Locating a crystal with a specified formation energy among crystals that contain zinc

Of 9 crystals that contain zinc, the aim was to identify one with a formation energy of -0.51 eV/atom, to within 0.07 eV/atom. The formation energy was obtained with PBE+U in VASP 6.6.1, candidate by candidate.

For all candidates, the mean atomic mass had already been established. It is listed below.

| candidate | structure | mean atomic mass (u) |
|---|---|---|
| Ti2Zn2Cr2O9 | P-3c1 | 31.6 |
| Nb2Zn2Fe2O9 | Cc | 38.2 |
| Zn3NiGe2O8 | Pmc2_1 | 37.7 |
| V2Zn2CrO8 | Cmce | 31.7 |
| La4EuZn2Bi | I4/mcm | 130.9 |
| MnZn7O8 | P3m1 | 40.0 |
| ZnFeGeO4 | Pnma | 36.8 |
| CaGd4ZnPd2 | I4/mcm | 118.4 |
| SrGd2ZnSe5 | I4/mcm | 95.8 |

For crystals that contain zinc, a higher mean atomic mass had mostly coincided with a higher formation energy in earlier results, so candidates were selected with this in mind. First, MnZn7O8 was calculated, with a result of -1.80 eV/atom. The value fell short of the target, and SrGd2ZnSe5, whose mean atomic mass of 95.8 u was higher, was calculated next. It gave -1.81 eV/atom. For SrGd2ZnSe5 the result went the wrong way, which showed that the mean atomic mass alone did not determine the outcome. The search was nevertheless continued. As the result lay below the target, La4EuZn2Bi was taken next for its higher mean atomic mass of 130.9 u, and it gave -0.42 eV/atom. Based on a linear estimate from the last two results, the target corresponded to a mean atomic mass of about 128.6 u. Next came CaGd4ZnPd2, the nearest remaining candidate (118.4 u), which gave -0.48 eV/atom. It was thus the crystal the search had aimed at, and no further candidates were examined.